PET-OMAD-S+D3(BJ) calculations in UPET are used to find at which biaxial strain in the (0001) plane the volume per atom of Al2O3 (R-3c) equals 8.262 Å³, within 0.010 Å³. The accessible settings are limited to -2.25, -1.5, -0.75 and 0 %, and no intermediate values can be run.

Starting at -0.75 %, the result is 8.351 Å³.
It is known that stretching a crystal usually gives it more volume. With the current value too high, the search moves to -1.5 %, and the run returns 8.261 Å³.
This meets the target of 8.262 Å³ within the tolerance, and no further runs are needed after two runs.
An interpolation between the runs places exactly 8.262 Å³ at about -1.492 %.